At which biaxial strain in the (100) plane does ZnCdW2O8 (P2) attain a density of 7.89 g/cm³, within 0.01 g/cm³? The question was addressed by a series of PBEsol calculations in VASP. Runs can be carried out at -0.8, 0, +0.8 and +1.6 % and at no other settings.

An initial calculation at 0 % resulted in 7.91 g/cm³.

Because stretching a crystal usually lowers its density, a result that is too high indicates on which side the next setting lies. +1.6 % was therefore run, giving 7.79 g/cm³.

The target lies between the results at 0 % and +1.6 %, so +0.8 %, between the two, was tried next. It gave 7.85 g/cm³.

Neither 0 % nor +0.8 % gives a result within the tolerance of the target, although 7.89 g/cm³ lies between the two. No further settings are available between them. The best result is 7.91 g/cm³, obtained with 0 %, and the target corresponds to about +0.27 % on a straight line between the two results.